We have 12 crystals of space group P4/m that contain oxygen. We want one with a transverse speed of sound of 3.48 km/s, give or take 0.04 km/s. Each candidate is calculated separately with MACE-MPA-0 in MACE 0.3.16. Before any run, we have the mean atomic mass of each candidate. It is listed below.

| candidate | mean atomic mass (u) |
|---|---|
| Sr2HfNbO6 | 54 |
| HfGe2SnO6 | 54 |
| Li2TaSbO6 | 41 |
| Li2VBiO6 | 37 |
| ZrNbPb2O6 | 69 |
| Sr2ZrHfO6 | 54 |
| Li2TaAsO6 | 37 |
| Sr2ZrNbO6 | 46 |
| Sr2HfPbO6 | 66 |
| TaNbAg2O6 | 59 |
| Sr2HfTiO6 | 50 |
| Sr2NbSnO6 | 48 |

Earlier results for crystals of space group P4/m that contain oxygen show a trend. Those with a higher mean atomic mass mostly have a lower transverse speed of sound. We use this to guide the choice.

The search begins with HfGe2SnO6. Its transverse speed of sound is 3.20 km/s. We fell short. So we pick Sr2NbSnO6, which has a lower mean atomic mass of 48 u. The result is 3.47 km/s. This meets 3.48 km/s within the tolerance. So the search has found its crystal.